For B2PN (P3m1), we search for the biaxial strain in the (11-20) plane that yields a volume per atom of 9.130 Å³, allowing a deviation of 0.020 Å³. Each trial is a calculation with PBE in Quantum ESPRESSO. In answering it, we can draw only on calculations at -1, 0, +1 and +2 %, the settings at which runs are possible.

At 0 %, the initial run gives a value of 8.850 Å³.

The result up to this point is too low. It is known that stretching a crystal usually gives it more volume, so the setting has to be shifted accordingly, and with +1 % the calculation gives 8.997 Å³.

A straight line through the last two runs reaches the target at about +1.9 %. The nearest available setting is +2 %, and there the result is 9.144 Å³.

This lies within the tolerance of the target, so the search ends here.